Using UPET at the PET-OMat-S level, we search for the pressure that brings the mean nearest-neighbour distance of LaIr3 (R-3m) to 2.7181 Å within 0.0020 Å. Within this study, simulations are restricted to 0, 4, 8, 12 and 16 GPa.

Starting from 4 GPa, the result is 2.7516 Å. Because pressure usually brings the atoms closer together, a result that is too high points to 8 GPa as the next setting. This run gives 2.7394 Å. The linear estimate from the last two runs is about 15.0 GPa. At 16 GPa, nearest to it, the result is 2.7177 Å. The result agrees with the target of 2.7181 Å within the tolerance, and the search is complete.